# Locating the biaxial strain in the (0001) plane at which AlBN2 (P3m1) reaches a set density

We search for the biaxial strain in the (0001) plane that brings the density of AlBN2 (P3m1) to 3.469 g/cm³, allowing 0.010 g/cm³, using SevenNet-l3i5 in SevenNet. Runs are possible only at -3.6, -2.4, -1.2 and 0 %, so the answer is limited to these settings.

A first run at 0 % yields 3.273 g/cm³. The value so far is too low. Since stretching a crystal usually lowers its density, the next run moves to −2.4 %. It gives 3.402 g/cm³. A linear estimate from the last two runs puts the target near −3.6 %. We run at −3.6 %, the closest available setting, and obtain 3.472 g/cm³. This is within the tolerance, so the search stops here.